Which pressure gives TiNi2Sn (Heusler) a shear modulus of 50.48 GPa, to within 0.40 GPa? We find out by calculating with PBEsol in VASP. The settings we can actually compute are 0, 2, 4, 6 and 8 GPa, and that is the full list.

We start at 0 GPa and get 41.63 GPa. Starting at an end of the range, we get a value that is too low. That leaves one direction to search in. 4 GPa comes next and gives 46.60 GPa. A straight line through our last two results says about 7.1 GPa. We pick 8 GPa, the setting nearest to it, and get 50.25 GPa. This one lands close enough to 50.48 GPa, inside the tolerance, and the search ends.